Finding the right maximum zone-centre phonon frequency without LO shift among crystals that contain mercury

The task is to find, among 11 crystals that contain mercury, one with a maximum zone-centre phonon frequency without LO shift of 245.6 cm⁻¹, give or take 7.0 cm⁻¹. Candidates are calculated one by one with LDA in GPAW. The mean atomic mass of each candidate is already known, and is listed below.

\begin{tabular}{lrr}
\hline
candidate & structure & mean atomic mass (u) \\
\hline
LaHg2 & P6/mmm & 180.0 \\
HgCdTe2 & P3m1 & 142.1 \\
MgHg2Te3 & I-4m2 & 134.7 \\
HgSnS2 & P-4m2 & 95.9 \\
ZnHgTeSe & R3m & 118.1 \\
MgHgS2 & P3m1 & 72.3 \\
Hg2Pd & P4/mmm & 169.2 \\
ZnHgS2 & R3m & 82.5 \\
ZnHgSe2 & P-4m2 & 106.0 \\
MgHgSe2 & R3m & 95.7 \\
Hg3SeS2 & P3m1 & 124.1 \\
\hline
\end{tabular}

The choice is guided by what earlier results show for crystals that contain mercury: those with a higher mean atomic mass mostly have a lower maximum zone-centre phonon frequency without LO shift. First up is ZnHgSe2: its maximum zone-centre phonon frequency without LO shift comes out at 214.0 cm⁻¹. Since the value is below the target, a crystal with a lower mean atomic mass comes next. MgHgSe2, whose mean atomic mass is 95.7 u, yields 279.5 cm⁻¹. Joining the last two results with a straight line gives a mean atomic mass of about 101.0 u for the target, and among the remaining crystals HgSnS2 (95.9 u) lies nearest. Its result is 246.1 cm⁻¹. The search ends with HgSnS2, which gives 246.1 cm⁻¹ and so meets the target, after three runs.